### Picking out one of the crystals that contain arsenic by its minimum direct gap

So here's the problem: of 12 crystals that contain arsenic, which one has a minimum direct gap of 0.970 eV, to within 0.100 eV? We'll compute the minimum direct gap one candidate at a time, with PW91 in GPAW. Just so it's clear, the relaxation of the structures was done earlier, with PBEsol.

The table gives the mean atomic mass for each candidate, which we have already.

```
candidate,mean atomic mass (u)
LiAsO3 (R-3c),26.0
Al5InAs6 (Cm),58.3
Ga3AsP2 (P3m1),57.7
BAs (zinc blende),42.9
Ga4SbAsP2 (Pmm2),67.2
OsAsS (P2_1/c),99.1
GaInAsP (Cm),72.6
AlInAsP (Pm),61.9
In3AsP2 (P3m1),80.2
NaSrAs (P-62m),61.8
Li2TaAsO6 (R-3),36.6
FeAsS (P2_1/c),54.3
```

Earlier results for crystals that contain arsenic show that those with a higher mean atomic mass mostly have a smaller minimum direct gap. That gives us a way to choose the next candidate.

For the first run we take LiAsO3 and get 2.537 eV. Since that's too high, we look for a higher mean atomic mass. For FeAsS the mean atomic mass is 54.3 u, and the result is 0.932 eV. That meets the target of 0.970 eV within the tolerance, so this crystal is the answer. The search took two runs.